A search among crystals of space group P2_1/m that contain tin for a chosen bulk modulus

The task is to identify, from 9 crystals of space group P2_1/m that contain tin, a crystal whose bulk modulus equals 97.5 GPa within 5.0 GPa. I proceed candidate by candidate, calculating the bulk modulus with MACE-MPA-0 in MACE 0.3.16.

Earlier calculations provide the volume per atom of every candidate, and I collect them here.

\begin{tabular}{lr}
\hline
candidate & volume per atom (Å³) \\
\hline
CoNiCuSn & 13.32 \\
Cu2AgSn & 16.09 \\
Si2SnN4 & 12.60 \\
SiSn2Pb & 33.04 \\
NiCuAgSn & 15.51 \\
Cu2PdSn & 15.14 \\
Sn3Te2 & 33.40 \\
Ge2SnN4 & 14.08 \\
GeSn2N4 & 15.52 \\
\hline
\end{tabular}

Among crystals of space group P2_1/m that contain tin, a larger volume per atom has mostly gone together with a lower bulk modulus in earlier results, and I let this guide my choice. The search starts with Cu2PdSn. Its bulk modulus is 114.3 GPa. The result is above the target. Moving to a larger volume per atom, I took Cu2AgSn, at 16.09 Å³, which gives 89.4 GPa. This is too low, so I turned to a crystal with a smaller volume per atom: NiCuAgSn, whose volume per atom is 15.51 Å³. It gives 100.0 GPa. This is the crystal I was looking for, so the search ends here, after three runs.